Which of these 11 crystals of three elements reaches a density of 10.98 g/cm³, to within 0.20 g/cm³? To find out, we run PET-MAD-S 1.6 calculations in UPET, one crystal after another. Each candidate's mean atomic mass is available from the outset and is listed below.

| candidate | mean atomic mass (u) |
|---|---|
| TiSiC (Cmmm) | 29 |
| BaSb2O6 (P-31m) | 53 |
| VWC2 (Pmm2) | 65 |
| TiNbAl4 (P2) | 41 |
| ScAlAs2 (P3m1) | 55 |
| Zr3HfC4 (I4/mmm) | 63 |
| RbInTe2 (I4/mcm) | 114 |
| NiPdSi2 (P4mm) | 55 |
| CaSnN2 (R-3m) | 47 |
| SiGeO4 (P6_3mc) | 27 |
| ZrNbC2 (R-3m) | 52 |

For crystals of three elements, earlier calculations suggest that mean atomic mass and density tend to rise together. The choice of the next candidate follows this trend. Our first calculation is for SiGeO4, with a result of 2.44 g/cm³. Too low, so we pick a candidate with a higher mean atomic mass. VWC2 has 65 u and gives 10.90 g/cm³. Since the value is within the tolerance, this is the crystal the search was meant to find.